**Screening crystals of space group Pmm2 for a target maximum zone-centre phonon frequency without LO shift**

Which of the 10 crystals of space group Pmm2 reaches a maximum zone-centre phonon frequency without LO shift of 420.07 cm⁻¹, within 20.00 cm⁻¹? To answer this, PBE calculations in the unnamed plane-wave code are run for one candidate at a time. For each candidate, the mean nearest-neighbour distance is already known from earlier calculations:

```
candidate  mean nearest-neighbour distance (Å)
AlIn5N6                                   2.09
AlGaPN                                    2.08
ZrTi2VSi4                                 2.58
Ga4SbAs2P                                 2.47
SrTi2PbO6                                 1.99
In4SbAs2P                                 2.66
Al4SbAs2P                                 2.46
TaVN2                                     2.15
B4SbAs2P                                  2.05
SrHgPI                                    2.86
```

In earlier results for crystals of space group Pmm2, the maximum zone-centre phonon frequency without LO shift is mostly lower where the mean nearest-neighbour distance is larger. This is used to choose the next candidate.

1. The search opens with AlIn5N6, which gives 640.18 cm⁻¹.
2. With the result too high, Ga4SbAs2P is chosen for its larger mean nearest-neighbour distance of 2.47 Å. It yields 333.84 cm⁻¹.
3. The last two results, joined by a straight line, point to a mean nearest-neighbour distance near 2.36 Å. Next is Al4SbAs2P, whose mean nearest-neighbour distance of 2.46 Å is closest, and it gives 403.28 cm⁻¹.

That value lies close enough to 420.07 cm⁻¹, and this crystal ends the search after three runs.